Task: find the strain along [010] under uniaxial stress at which TaNb2N3 (Amm2) has a volume per atom of 10.91 Å³ (tolerance 0.01 Å³). Calculations are run with PBEsol in VASP. The available settings are limited to 0, +1.5, +3 and +4.5 %.

A first run at 0 % gives 10.65 Å³. Because stretching a crystal usually gives it more volume, and the value obtained so far is too low, the search was moved to +3 %. This run gave 10.82 Å³. The linear estimate is about +4.6 %. Nearest setting: +4.5 %. Result: 10.91 Å³. This meets the target of 10.91 Å³ within the tolerance. No further runs were made.